Screening crystals of space group R-3c for a target band gap

We look among 10 crystals of space group R-3c for one with a band gap of 0.58 eV, within 0.10 eV. The candidates are calculated one after the other with PBE, using GPAW. The calculations use structures that had previously been relaxed with r2SCAN.

The table below gives the mean atomic mass of each candidate, which is known in advance.

| candidate | mean atomic mass (u) |
|---|---|
| AgSbO3 | 56 |
| LiNO3 | 14 |
| ZnCS3 | 35 |
| CdSe3C | 72 |
| CdCO3 | 34 |
| TaAgO3 | 67 |
| ZnCO3 | 25 |
| AgPO3 | 37 |
| NbCuO3 | 41 |
| LiNbSe3 | 67 |

For crystals of space group R-3c, previous results indicate that the band gap is mostly smaller where the mean atomic mass is higher. The search makes use of this when choosing the next crystal.

Starting with AgSbO3, we obtain a band gap of 0.00 eV.

Since the value falls short of the target, the next candidate should have a lower mean atomic mass. This is NbCuO3, at 41 u, which yields 0.33 eV.

Assuming a straight line through the last two results gives an estimated mean atomic mass of 30 u. Of the candidates still open, CdCO3, with 34 u, is closest. It gives 2.84 eV.

From the last two results, a straight line suggests a mean atomic mass of about 40 u. The remaining candidate closest to this is AgPO3 (37 u), giving 0.00 eV.

As the result lies below the target, the next choice is ZnCS3, with a lower mean atomic mass of 35 u. It gives 0.55 eV.

That matches the target, 0.58 eV, and the search ends here.